Take 9 crystals of space group P2. We look for a band gap of 1.080 eV, with a tolerance of 0.100 eV. We calculate one crystal after another with PBEsol in VASP. For each candidate, the mean atomic mass is already known. Here it is:

| candidate | mean atomic mass (u) |
|---|---|
| Ge5Sn3Sb4 | 100.5 |
| Si2GeSnS8 | 42.0 |
| Mn3FeNi7Pt5 | 100.4 |
| ZnCdW2O8 | 56.1 |
| HfTi2SnO8 | 43.4 |
| MnCoW2O8 | 50.8 |
| HfGe2SnO8 | 47.5 |
| Si2GeSnO8 | 31.3 |
| Si2GeSnSe8 | 73.3 |

Earlier results for crystals of space group P2 show a trend. Those with a higher mean atomic mass mostly have a smaller band gap. We use this to guide the choice. We calculate HfTi2SnO8 first and get 3.104 eV. That is too high. So we want a crystal whose mean atomic mass is higher. We take Si2GeSnSe8, with a mean atomic mass of 73.3 u. It gives 1.181 eV. Too high. We move to Mn3FeNi7Pt5, whose mean atomic mass is higher at 100.4 u. That gives 0.000 eV. Start with the rule that guided the search. Combined with our results, it says the mean atomic mass should lie between 73.3 u and 100.4 u. Then compare that with the candidates still untried. There is no overlap. The nearest we came was 1.181 eV, for Si2GeSnSe8. So we stop here without finding the crystal we wanted.